We searched for the share of Gd replaced by Y at which the formation energy of GdScO3 (Pnma) equals −3.6192 eV/atom to within 0.0008 eV/atom. All runs used SevenNet-l3i5+D3(BJ) as implemented in SevenNet. The calculations are limited to 0, 25, 50, 75 and 100 %.

The starting point was 0 %, which gave −3.6155 eV/atom. Starting at the limit of the range, the first run gave too high a value. The remaining settings all lie on one side of it. Of these, 25 % comes next. Its run gives −3.6193 eV/atom. This meets the tolerance. In total, the search required two runs. Between the runs, the value of −3.6192 eV/atom would be reached at roughly 24.3 %.